Goal of this workflow: among 15 crystals with the rock-salt structure, find one whose minimum direct gap is within 0.100 eV of 5.775 eV. The candidates are calculated one at a time in VASP 6.6.1 at the HSE06 level. Structure relaxation was done in an earlier step, using PBE.

Each candidate's mean atomic mass is available from the outset and is listed below.

| candidate | mean atomic mass (u) |
|---|---|
| CuCl | 49.50 |
| NaBr | 51.45 |
| ZnO | 40.69 |
| BaTe | 132.47 |
| CaTe | 83.84 |
| MgS | 28.18 |
| NaH | 12.00 |
| SrS | 59.84 |
| YN | 51.46 |
| LiCl | 21.20 |
| CaO | 28.04 |
| CsCl | 84.18 |
| CaS | 36.07 |
| YbTe | 150.32 |
| TlI | 165.64 |

For crystals with the rock-salt structure, earlier calculations suggest that as mean atomic mass rises, minimum direct gap tends to fall. The choice of the next candidate follows this trend.

The first candidate is NaBr, and its minimum direct gap comes out at 5.274 eV.

That is too low, so we move to a crystal with a lower mean atomic mass: CaS, at 36.07 u. It gives 4.350 eV.

With CaS, the result moved away from the target. The mean atomic mass is a useful guide here, but not a complete one. We need to go up, so we try NaH, whose mean atomic mass of 12.00 u is lower. The calculation gives 5.762 eV.

Since the value is within the tolerance, this is the crystal the search was meant to find.